We have 9 barium-doped crystals and want one whose substitution energy is 5.757 eV, give or take 0.200 eV. The substitution energy is calculated with r2SCAN in the unnamed code, one candidate at a time. Earlier calculations already give the distance to the site's neighbours of each candidate, listed below.

```
candidate,crystal structure,defect,mean distance to neighbours (Å)
Y2O3,Ia-3,"Ba-doped, cell of 40 atoms",2.5798
MgO2,Pa-3,"Ba-doped, cell of 48 atoms",2.5391
Cs3RbF4,Pm-3m,"Ba-doped, cell of 32 atoms",2.6194
ThOs2B2,Fddd,"Ba-doped, cell of 30 atoms",3.0806
Sr4Sn2BiSbP4,I4mm,"Ba-doped, cell of 24 atoms",3.2453
SrHfO3,I4/mcm,"Ba-doped, cell of 40 atoms",2.8280
CaAl2Ni3,P6/mmm,"Ba-doped, cell of 36 atoms",3.2449
SrTiO3,I4/mcm,"Ba-doped, cell of 40 atoms",2.3452
La2Mg17,R-3m,"Ba-doped, cell of 38 atoms",3.8507
```

Previous calculations on barium-doped crystals show a pattern: where the distance to the site's neighbours is larger, the substitution energy is mostly lower. This steers our choice.

Starting with Ba-doped SrHfO3, we get a substitution energy of 0.105 eV. To bring the value up to the target, we chose a crystal with a smaller distance to the site's neighbours, namely Ba-doped SrTiO3 at 2.3452 Å. The result is 10.847 eV. A straight line through the last two results puts the target at a distance to the site's neighbours of about 2.5740 Å. Of the candidates left, Ba-doped Y2O3 comes closest, with 2.5798 Å, and it gives 5.745 eV. So this is the crystal we were looking for, and the search ends after three runs.